### A target Fermi velocity among crystals of space group R3m that contain selenium

Here the question is which of 8 crystals of space group R3m that contain selenium has a Fermi velocity of 2.8 ×10⁵ m/s, within 0.1 ×10⁵ m/s. To answer it, I calculate the Fermi velocity with LDA in FLEUR, one crystal at a time. Before these calculations, I relaxed the crystal structures with PBE+D3(BJ). The mean atomic mass of each candidate is already known and is listed below.

| candidate | mean atomic mass (u) |
|---|---|
| TaSe2 | 113 |
| NbTeSe | 100 |
| ZrSeS | 67 |
| NbSe2 | 84 |
| TiSeS | 53 |
| VSe2 | 70 |
| NbSeS | 68 |
| SnSeS | 77 |

Earlier results for crystals of space group R3m that contain selenium show that those with a higher mean atomic mass mostly have a higher Fermi velocity. I use this to guide my choice.

First I calculate TiSeS, which gives 2.0 ×10⁵ m/s.

The value falls short of the target, so I move to ZrSeS, whose mean atomic mass of 67 u is higher. The calculation gives 1.8 ×10⁵ m/s.

For ZrSeS the result went against the rule of thumb and away from the target. This tells me that more than the mean atomic mass matters, and I go on with the search. Since the value is too low, I choose a crystal with a higher mean atomic mass, namely NbSe2 at 84 u. Its result is 2.6 ×10⁵ m/s.

That is too low, so I turn to a crystal with a higher mean atomic mass: NbTeSe, whose mean atomic mass is 100 u. It gives 2.8 ×10⁵ m/s.

This crystal meets the requirement, so no further candidates need to be checked.